For Mn3CuAu2Sn2 (Amm2), the strain along [100] under uniaxial stress giving a maximum atomic spin moment of 3.29 μB within 0.01 μB is located by calculations with PBE in GPAW 26.7.0. Runs can be performed at -1, 0, +1 and +2 %, and at no other setting.

At 0 %, the first run yields 3.25 μB. Being too low, and with the direction not yet known from one run, the result calls for a second run at +1 %. This gives 3.29 μB. This meets the target within the tolerance. In total, two runs were needed.